To find an electron affinity of 3.61 eV, within 0.05 eV, among 13 films with (11-20) faces that contain sulfur, we calculate the electron affinity of single candidates in turn, with PBEsol in Quantum ESPRESSO. We start from values of band gap that were already calculated for every candidate:

```
candidate          crystal structure    film  band gap (eV)
MgZn2S3(11-20)                   R3m   3.8 Å           3.25
CdPb3S4(11-20)                  R-3m   8.2 Å           1.45
GaCuS2(11-20)                   P3m1   5.6 Å           0.88
MgCd2S3(11-20)                  P3m1   4.1 Å           2.50
InTlS2(11-20)                   R-3m   7.7 Å           0.96
Mg3TeSeS(11-20)                 P3m1  10.6 Å           2.12
Pb2TeS(11-20)                   P3m1   4.3 Å           1.13
Zn5TeSe2S2(11-20)                R3m   6.0 Å           2.09
Cd5Te4S(11-20)                   R3m   6.8 Å           1.48
ZnGaPS(11-20)                    R3m   5.7 Å           1.13
CdZnS2(11-20)                    R3m   9.8 Å           1.90
CdPbS2(11-20)                   R-3m   6.0 Å           0.47
MgCd3Se3S(11-20)                 R3m  10.6 Å           1.54
```

Among films with (11-20) faces that contain sulfur, a larger band gap has mostly gone together with a smaller electron affinity in earlier results, and this guides our choice. First we calculate InTlS2(11-20) and find 4.56 eV. The value lies above the target. Moving to a larger band gap, we calculate Mg3TeSeS(11-20), whose band gap is 2.12 eV, and get 3.45 eV. A straight line through the last two results puts the target at a band gap of about 1.95 eV. Among the crystals left, CdZnS2(11-20) comes nearest, with 1.90 eV, and it gives 4.14 eV. Joining the last two results by a straight line, we expect the target at a band gap near 2.07 eV. The closest remaining candidate is Zn5TeSe2S2(11-20) (2.09 eV), which gives 3.58 eV. That is close enough to the target of 3.61 eV, so this crystal is our answer.